# Matching a set substitution energy within gold-doped crystals

Which of these 10 gold-doped crystals has a substitution energy of 1.1 eV, within 0.1 eV? We find out by calculating one candidate after another with r2SCAN in VASP. Known distances to the site's neighbours of the candidates, from earlier calculations:

| candidate | crystal structure | defect | mean distance to neighbours (Å) |
|---|---|---|---|
| Cd3Hg3Te4Se2 | Cm | Au-doped, cell of 24 atoms | 2.706 |
| AlIr | CsCl type | Au-doped, cell of 32 atoms | 2.630 |
| CdS | rock salt | Au-doped, cell of 32 atoms | 2.681 |
| SiC | P6_3mc | Au-doped, cell of 32 atoms | 2.133 |
| Y3Pd4 | R-3 | Au-doped, cell of 28 atoms | 2.980 |
| Al2PtRu | Heusler | Au-doped, cell of 32 atoms | 2.643 |
| CoIrSi4 | P4/mmm | Au-doped, cell of 24 atoms | 2.544 |
| CoNiSi4 | P4/mmm | Au-doped, cell of 24 atoms | 2.484 |
| AlPt3 | P4/mbm | Au-doped, cell of 32 atoms | 2.850 |
| MgZn6Te2Se5 | R3m | Au-doped, cell of 42 atoms | 2.676 |

In earlier results for gold-doped crystals, distance to the site's neighbours and substitution energy mostly move in opposite directions: a larger distance to the site's neighbours, a lower substitution energy. That tells us where to look. First candidate: Au-doped AlIr. Its substitution energy comes out at 2.5 eV. Above target. Next is Au-doped AlPt3, with a larger distance to the site's neighbours of 2.850 Å. Result: 0.6 eV. On a straight line through the last two points, the target needs a distance to the site's neighbours of roughly 2.792 Å. Nearest among those left: Au-doped Cd3Hg3Te4Se2, at 2.706 Å. It gives 0.7 eV. Too low. So next a crystal with a smaller distance to the site's neighbours: Au-doped Al2PtRu, whose distance to the site's neighbours is 2.643 Å. It gives 2.3 eV. Join the last two results with a straight line and the target falls at a distance to the site's neighbours near 2.690 Å. We take Au-doped CdS, with 2.681 Å, and get 2.1 eV. After five runs, the search ends without a match. The rule behind the search, together with the results, puts the distance to the site's neighbours of the wanted crystal between 2.681 Å and 2.706 Å, and no candidate we have not yet tried lies in that interval. The nearest result was for Au-doped Cd3Hg3Te4Se2, with 0.7 eV.